To identify the share of Zr replaced by Hf giving a lattice parameter a of 4.215 Å (tolerance 0.001 Å) for Zr2NiPtGe2 (P-4m2), we performed PBEsol calculations in the unnamed plane-wave code at several settings. Runs are available at 0, 33.3, 66.7, 83.3 and 100 % and at no other settings.

At 33.3 %, the calculated value is 4.209 Å. Since the first value is below the target and its dependence on the setting is not yet known, a second run at 0 % was made. The result is 4.215 Å. As this falls within the tolerance, the search stops, having taken two runs in total.